**Selecting from crystals that contain palladium by maximum atomic spin moment**

The target is a maximum atomic spin moment of 1.84 μB, within 0.08 μB. The candidates are 12 crystals that contain palladium. Each is calculated in turn with PBEsol in Quantum ESPRESSO.

The densities of states near the Fermi level below are taken from earlier calculations, one per candidate.

| candidate | structure | DOS within 0.2 eV of the Fermi level (states/eV per atom) |
|---|---|---|
| Co3Pd3Pt2 | P4mm | 0.99 |
| Co6PdPt | P4/mmm | 1.13 |
| Fe3CoCuPd | Amm2 | 0.66 |
| CoNi2Pd | P2/m | 1.35 |
| FeNi2Pd | R3m | 1.21 |
| MnGaPd2 | Heusler | 0.48 |
| FeNiPd | Imm2 | 0.72 |
| Fe4Co2NiPd | P4mm | 0.92 |
| FePdB2 | Imma | 0.51 |
| Co2Ni3PdRu2 | Pmm2 | 1.53 |
| Ni2Pd | I4/mmm | 1.61 |
| FeCo2Pd | P4/mmm | 0.91 |

Among crystals that contain palladium, a higher density of states near the Fermi level mostly goes with a smaller maximum atomic spin moment. Earlier results show this. We use it to pick the next candidate.

1. The first calculation is for FeNiPd. It yields 2.91 μB.
2. The result lies above the target. So we move to a higher density of states near the Fermi level. FeNi2Pd, with 1.21 states/eV per atom, gives 2.73 μB.
3. Too high. The next candidate needs a higher density of states near the Fermi level. We take Ni2Pd, at 1.61 states/eV per atom. The result is 0.78 μB.
4. The linear estimate from the last two results is a density of states near the Fermi level of about 1.39 states/eV per atom. The closest remaining candidate is CoNi2Pd, with 1.35 states/eV per atom. Its result is 1.87 μB.

The result meets 1.84 μB. So this crystal is the answer.